## Matching a wanted formation energy within crystals of space group P4/mmm that contain silicon

SevenNet-0 calculations in SevenNet, one candidate at a time, are used to find which of 12 crystals of space group P4/mmm that contain silicon has a formation energy of -0.216 eV/atom to within 0.040 eV/atom.

Earlier calculations give the volume per atom of each candidate:

| candidate | volume per atom (Å³) |
|---|---|
| NiPt6Si | 14.69 |
| WSiGe | 14.62 |
| ZnIn2SiO6 | 10.61 |
| Th2SiGeTe2 | 27.10 |
| ZnGa2SiO6 | 10.25 |
| ZnAl2SiO6 | 9.73 |
| Co3Ru2Si5 | 11.67 |
| AlRu2Si | 12.99 |
| ZrSiGe2O6 | 12.22 |
| CoRuSi4 | 13.93 |
| WMoSi4 | 13.66 |
| Co5Si3Ge2 | 11.46 |

The choice of candidates follows a trend seen earlier for crystals of space group P4/mmm that contain silicon. Those with a larger volume per atom mostly have a higher formation energy. Starting with CoRuSi4: -0.434 eV/atom. The result is too low. Moving to a larger volume per atom, NiPt6Si at 14.69 Å³ gives -0.213 eV/atom. That is within the tolerance around the target of -0.216 eV/atom, so this crystal is the answer. The search took two runs.